The question for Si3N4 (P6_3/m) is at which biaxial strain in the (10-10) plane its maximum zone-centre phonon frequency without LO shift reaches 1052.3 cm⁻¹, within 2.0 cm⁻¹. We answer it with PBEsol calculations in the unnamed code. The choice is restricted to the settings we can actually run, which are -2.4, -1.6, -0.8 and 0 %.

First up is 0 %, giving 1040.4 cm⁻¹.

Too low at the very first setting, which was already at the edge of the range. So the search can only continue on one side, and −1.6 % is the next stop. It returns 1067.1 cm⁻¹.

A linear estimate from the last two points puts the target near −0.71 %, so we run the closest setting, −0.8 %, and get 1053.6 cm⁻¹.

That is inside the tolerance, so the search stops here after three runs.